This entry searches for the pressure at which CoNi5Ir2Si8 (Pm) has a lattice parameter b of 3.3421 Å, within 0.0010 Å. All runs use PET-OMAD-S in UPET. Runs are available only at 0, 1.5, 3 and 6 GPa.

The first run is at 0 GPa. It gives 3.3623 Å.

So far the value is too high. The search moves to 3 GPa because pressure usually shortens the lattice parameters. Result: 3.3498 Å.

A straight line through the last two runs reaches the target at about 4.8 GPa. The nearest setting available is 6 GPa. It gives 3.3422 Å.

This is within the tolerance. The search ends.